### Finding the share of In replaced by Ga at which ScInN2 (P2/m) reaches a chosen formation energy

The question here is at which share of In replaced by Ga the formation energy of ScInN2 (P2/m) reaches -1.0781 eV/atom, within 0.0050 eV/atom. Calculations with PET-MAD-S 1.6 in UPET 0.3.1 answer it. Since the calculations can only be done at 0, 33.3, 66.7 and 100 %, the question really comes down to which of these settings gets closest.

Starting at 100 %, the value is -1.1838 eV/atom. Starting at an extreme setting has a useful consequence here: the value was too low, so every remaining candidate lies on the same side. The next run used 33.3 % and returned -1.0802 eV/atom. This is close enough to the target of -1.0781 eV/atom, and the search ends after two runs.